The aim of this part of the work was to locate the biaxial strain in the (0001) plane for which the in-plane stress of CuCl (wurtzite) equals -0.878 GPa within a tolerance of 0.200 GPa. The calculations were carried out with PBEsol in GPAW. Since runs are possible only at -3, -1.5, +1.5 and +3 %, the answer is restricted to these values.

An initial calculation at -3 % yields -1.705 GPa. It is known that more stretching needs more tensile stress. As the current result was too low, this pointed to +1.5 % as the next setting, and the run there gave 1.063 GPa.

From a linear estimate through the previous two runs, the target should lie at about -1.7 %. The closest setting that can be used is -1.5 %, and it gives -0.913 GPa. The result is thus within the tolerance, and the search concluded after three runs in total.